For Zr2Ir (I4/mcm), the biaxial strain in the (001) plane is sought at which the mean nearest-neighbour distance comes to 2.807 Å (within 0.001 Å). The runs use PET-MAD-S 1.6 in UPET. The accessible settings are limited to -0.5, 0, +0.5 and +1 %.

Starting at -0.5 %, the result is 2.800 Å. The result so far is too low. As stretching a crystal usually moves its atoms apart, the search moves to +0.5 %, which yields 2.815 Å. A straight line through the last two runs reaches the target at about -0.03 %. The nearest available setting is 0 %, which gives 2.808 Å. The target 2.807 Å is met within the tolerance, and the search ends.